Solution: the strain along [1-100] under uniaxial stress needed for a given uniaxial stress of Zn6Te5Se (P3m1)

We look for the strain along [1-100] under uniaxial stress that brings the uniaxial stress of Zn6Te5Se (P3m1) to -1.3 GPa, allowing a deviation of 0.1 GPa. Each run uses PBEsol in VASP. The available settings are -2, -1, +1 and +2 %, and no other values can be run.

The search begins with a run at -1 %, which gives -0.7 GPa.

It is known that more stretching needs more tensile stress. Since the value so far is too high, this points the search toward -2 %, and that setting gives -1.3 GPa. That result is close enough to -1.3 GPa, and the search stops after two runs.